Finding the biaxial strain in the (001) plane that gives HfO2 (P4_2/nmc) a target band gap

This search asks at which biaxial strain in the (001) plane the band gap of HfO2 (P4_2/nmc) reaches 4.603 eV, within 0.060 eV. rev-vdW-DF2 calculations in CP2K answer it. For this question, the data set offers runs at 0, +1.5, +3 and +4.5 % and nowhere else.

The first run, at 0 %, gives 4.735 eV. A value that is too high at the outermost setting leaves only one direction open. The search therefore tries +1.5 % next and obtains 4.411 eV. The search ends without a match. The target of 4.603 eV lies between the results for the neighbouring settings 0 % and +1.5 %, yet both miss the tolerance. Of the two, 0 % comes closest with 4.735 eV. Linear interpolation puts the target at roughly +0.6 %.